## Step by step: reaching a chosen mean nearest-neighbour distance in AlSb (zinc blende) by changing the biaxial strain in the (001) plane

Our question is simple to state: what biaxial strain in the (001) plane brings the mean nearest-neighbour distance of AlSb (zinc blende) to 2.6554 Å, to within 0.0010 Å? Calculations with PBEsol+D3(BJ)-ATM in the unnamed code will tell us. Runs are available at -0.8, 0, +0.8 and +1.6 % and at no other settings.

To begin, we try +0.8 %. The result is 2.6481 Å. The value so far is too low. We know that stretching a crystal usually moves its atoms apart, so the next setting to try is +1.6 %. It gives 2.6548 Å. That is within the tolerance, and no further runs are needed.